The task is to tune the biaxial strain in the (010) plane for Sc2Al2InN5 (C2/m) until its density is 5.059 g/cm³, give or take 0.008 g/cm³. Each run is a PET-OMat-S calculation in UPET. Only -1, -0.5, 0, +0.5 and +1 % can be used as settings.

The search begins at 0 %, where the value is 5.122 g/cm³. We try +1 % next, because the value is too high and stretching a crystal usually lowers its density. The run gives 5.042 g/cm³.

The runs at 0 % and +1 % lie on opposite sides of the target. A setting between them, +0.5 %, gives 5.083 g/cm³. The neighbours +0.5 % and +1 % enclose the target of 5.059 g/cm³. Still, neither result is within the tolerance. The best available setting is +1 %, with 5.042 g/cm³. A linear estimate places the target at roughly +0.79 %.